**Selecting from crystals that contain oxygen by longitudinal speed of sound**

Which of 15 crystals that contain oxygen has a longitudinal speed of sound of 6.409 km/s, to within 0.070 km/s? We calculate the longitudinal speed of sound with MACE-MPA-0 in MACE 0.3.16, one candidate at a time. Earlier calculations have already provided the volume per atom for all candidates. They are collected in the following table.

| candidate | structure | volume per atom (Å³) |
|---|---|---|
| Mg2TiGeO6 | C2/m | 9.735 |
| HfTi2NbO8 | P2 | 12.891 |
| Ba3Zn3As2TeO14 | P321 | 15.701 |
| La2AsO2 | I4/mmm | 20.594 |
| MgZn4CdO6 | P2/m | 10.690 |
| SrHfSi3O9 | P-6c2 | 14.007 |
| SiGeSnO6 | P1 | 15.264 |
| SiGeSn2O8 | I-4 | 10.410 |
| NaSrSn2O6 | Cmmm | 13.505 |
| ScAlBi2O6 | P4/mmm | 12.358 |
| BaCaNb2O6 | P4mm | 13.854 |
| Ba2GaOsO6 | Fm-3m | 13.367 |
| AlInCu2O4 | P2/m | 12.272 |
| CaRhSO2 | P4/mmm | 15.721 |
| LiSn2SbO6 | R3 | 12.949 |

To choose the next candidate, we use a trend seen in earlier results for crystals that contain oxygen: where the volume per atom is larger, the longitudinal speed of sound is mostly lower.

The search opens with HfTi2NbO8. Its longitudinal speed of sound is 6.126 km/s.

Since we are below the target, we choose a crystal with a smaller volume per atom. AlInCu2O4, at 12.272 Å³, gives 6.085 km/s.

The result for AlInCu2O4 moved away from the target, against the rule of thumb, so the volume per atom is not all that counts. We continue the search. We fall short of the target, so the next candidate is MgZn4CdO6, with a smaller volume per atom of 10.690 Å³. Its result is 5.969 km/s.

For MgZn4CdO6, the result went the wrong way despite the rule of thumb. Clearly the volume per atom does not decide everything, and the search goes on. We fall short of the target, so the next candidate is Mg2TiGeO6, with a smaller volume per atom of 9.735 Å³. Its result is 7.216 km/s.

A linear estimate from the last two results points to a volume per atom of about 10.353 Å³. Of those left, SiGeSn2O8 is nearest at 10.410 Å³. It gives 6.431 km/s.

This is the crystal we were looking for, and the search ends here after five runs.